Which of 15 point defects in crystals that contain arsenic has a maximum gap near the Fermi level of 6.3 eV, within 0.1 eV? The maximum gap near the Fermi level is calculated with r2SCAN in VASP 6.6.1, one candidate at a time.

For each candidate, the distance to the site's neighbours is known from earlier work. The table collects these results.

```
candidate,crystal structure,defect,mean distance to neighbours (Å)
MgGeAs2,I-42d,"Ag-doped, cell of 40 atoms",2.5728
B3AsP2,Pmm2,"Be-doped, cell of 24 atoms",2.0827
AlInAsP,Pmn2_1,25% Sn,2.6427
Al5B2As5P2,R3m,"Pb-doped, cell of 42 atoms",2.6946
MgSiAs2,I-42d,"S-doped, cell of 32 atoms",2.4773
GaAlAs2,P3m1,"C-doped, cell of 36 atoms",2.0069
Al4As3P,R3m,"Ge-doped, cell of 32 atoms",2.4636
BeSiAs2,I-42d,"Se-doped, cell of 32 atoms",2.3853
ZnSiAs2,I-42d,"Bi-doped, cell of 32 atoms",2.7376
BaAgAs,P6_3/mmc,"Se-doped, cell of 24 atoms",2.8259
B4SbAs3,Cm,8.33% Si,2.0399
AlIn2As3,I-4m2,6.67% Te,2.8180
AlGa5As6,Pm,"Si-doped, cell of 24 atoms",2.4173
LiAsF6,R-3,"Si-doped, cell of 32 atoms",1.6865
Ga6As5P,P3m1,"Zn-doped, cell of 36 atoms",2.4161
```

Earlier work on point defects in crystals that contain arsenic shows a trend. A larger distance to the site's neighbours mostly comes with a smaller maximum gap near the Fermi level. The next candidate is chosen with this in mind. Ge-doped Al4As3P is calculated first. It gives 1.4 eV. Since the result is too low, Si-doped LiAsF6 comes next. Its distance to the site's neighbours of 1.6865 Å is smaller. The calculation gives 6.3 eV. This is the crystal that was looked for. The search took two runs.